# Screening crystals of two elements for a given elastic constant C33

Among 12 crystals of two elements, which reaches an elastic constant C33 of 118.87 GPa to within 10.00 GPa? Calculations with SevenNet at the SevenNet-l3i5 level, one crystal at a time, decide it. Below are the volumes per atom of the candidates, as found in earlier calculations.

```
candidate	structure	volume per atom (Å³)
PdPt5	P-6m2	15.726
Co3Cu5	P-6m2	12.392
Al6Co	I4/mmm	15.204
ZnTe	wurtzite	29.664
AlNi2	I4/mmm	11.540
Si9Sn	I-4m2	21.776
MgTe	wurtzite	34.533
V3Mo	P4/mmm	14.118
Nb2Se5	I4/mmm	42.605
Nb2C	CdI2 type	14.310
Cu3Ru2	R-3m	13.021
IrRu	P-3m1	14.220
```

Earlier results show that, for crystals of two elements, the elastic constant C33 is mostly lower when the volume per atom is larger. This guides which candidate comes next.

For Nb2Se5, the first candidate, the result is 44.50 GPa.

Since the value is too low, we pick MgTe with its smaller volume per atom (34.533 Å³) and obtain 49.18 GPa.

Below the target, hence Si9Sn next, whose volume per atom of 21.776 Å³ is smaller. Result: 119.57 GPa.

This lies close enough to the target of 118.87 GPa, which makes this crystal the answer.